Matching a wanted Fermi velocity within crystals that contain barium

Among 12 crystals that contain barium, one with a Fermi velocity of 6.3 ×10⁵ m/s, within 0.1 ×10⁵ m/s, is sought. Candidates are calculated one at a time with PBE in Quantum ESPRESSO 7.5. The candidates, with their known mean atomic mass:

| candidate | structure | mean atomic mass (u) |
|---|---|---|
| BaCdPt | P-6m2 | 148.27 |
| BaHfZn2 | P4/mmm | 111.65 |
| BaPbP | P-6m2 | 125.17 |
| BaSb2 | P6/mmm | 126.95 |
| BaLi2 | P6/mmm | 50.40 |
| BaCd | CsCl type | 124.87 |
| BaHfBiSb | R3m | 161.64 |
| BaSrMg2 | Cm | 68.39 |
| BaGe | Cmcm | 104.98 |
| BaHg | CsCl type | 168.96 |
| BaSi | Cmcm | 82.71 |
| Ba2N | R-3m | 96.22 |

Earlier results for crystals that contain barium show that a higher mean atomic mass mostly goes with a higher Fermi velocity. This guides the choice among the candidates.

For BaSrMg2, the first candidate, the Fermi velocity is 3.7 ×10⁵ m/s.

Too low, hence a higher mean atomic mass. BaCdPt, at 148.27 u, gives 5.8 ×10⁵ m/s.

A straight line through the last two points calls for a mean atomic mass of about 167.29 u. BaHg, whose mean atomic mass is 168.96 u, comes nearest and gives 6.3 ×10⁵ m/s.

The result is within the tolerance, and this crystal is the one sought.